The question is which of 12 films with (11-20) faces that contain sulfur has a minimum direct gap of 1.2 eV, within 0.1 eV. The minimum direct gap is calculated for one candidate at a time, with PBEsol in the unnamed code.

The table below gives the mean nearest-neighbour distance for each candidate. These values come from earlier calculations.

```
candidate           crystal structure                    film  mean nearest-neighbour distance (Å)
Hg5Si2Ge3S5(11-20)                  –  9 Å, Si at the surface                               2.4285
Zn5Te3S2(11-20)                   R3m                   8.2 Å                               2.4013
MgCdSeS(11-20)                   P3m1                  16.7 Å                               2.4750
Zn2BeSe2S(11-20)                 P3m1                   7.6 Å                               2.2348
Hg5Te2Se2S(11-20)                 R3m                   4.4 Å                               2.5971
In4CdSb4S(11-20)                  R3m                   6.8 Å                               2.7142
Pb5Te2Se2S(11-20)                 R3m                   4.4 Å                               2.8200
CdHgTeS(11-20)                    R3m                   6.5 Å                               2.5589
Zn4Se3S(11-20)                    R3m                   5.9 Å                               2.3471
K2SBr2O5(11-20)                     –  12 Å, S at the surface                               1.9455
Be4CdSe2S3(11-20)                 R3m                   3.6 Å                               2.0729
Zn2CdSe2S(11-20)                 P3m1                  10.1 Å                               2.3776
```

Earlier results for films with (11-20) faces that contain sulfur help here. In them, mean nearest-neighbour distance and minimum direct gap mostly move in opposite directions. The choice of candidate follows from this.

The first candidate is Zn2BeSe2S(11-20). Its minimum direct gap comes out at 2.5 eV. The value is too high. We therefore choose a crystal with a larger mean nearest-neighbour distance. That crystal is Hg5Te2Se2S(11-20), with 2.5971 Å. It gives 1.2 eV. The result lies within the tolerance. So this is the crystal sought.